Here is our question. Which of 12 crystals that contain zinc has a band gap of 1.6 eV, within 0.1 eV? We calculate the band gap for one candidate at a time, using rSCAN in VASP 6.6.1. We already know the formation energy for every candidate from earlier calculations. Here they are.

```
candidate           formation energy (eV/atom)
Zn3HgS4 (P-4m2)                        -0.7774
ZnPt3O6 (Cmmm)                         -0.8841
MgZnSe2 (P3m1)                         -1.1399
Zn3Au (Cu3Au type)                     -0.1206
YZn2Cu (Heusler)                       -0.2237
ZnSe (zinc blende)                     -0.8445
MgZnSeS (P3m1)                         -1.2137
Mg2Zn2SeS3 (Amm2)                      -1.2590
ZnBeSe2 (P3m1)                         -0.8497
Zn5TeSeS3 (Imm2)                       -0.8352
MgZnO2 (R-3m)                          -2.3149
MgZnW2O8 (P2)                          -2.4089
```

Earlier results for crystals that contain zinc show a trend. Those with a higher formation energy mostly have a smaller band gap. We use this to guide our choice. First we calculate YZn2Cu. The result is 0.0 eV. This falls short of the target. Next we look for a lower formation energy. We take MgZnSeS, whose formation energy is -1.2137 eV/atom. It yields 2.5 eV. A linear estimate from the last two results places the target near a formation energy of -0.8573 eV/atom. The closest remaining candidate is ZnBeSe2, at -0.8497 eV/atom, giving 2.8 eV. This step did not help. The result for ZnBeSe2 went the wrong way. The formation energy is only a rough guide. So we keep searching. As the value is too high, I went on to Zn3HgS4, whose formation energy of -0.7774 eV/atom is higher. The calculation gives 1.6 eV. This is the crystal we were looking for. The search stops here.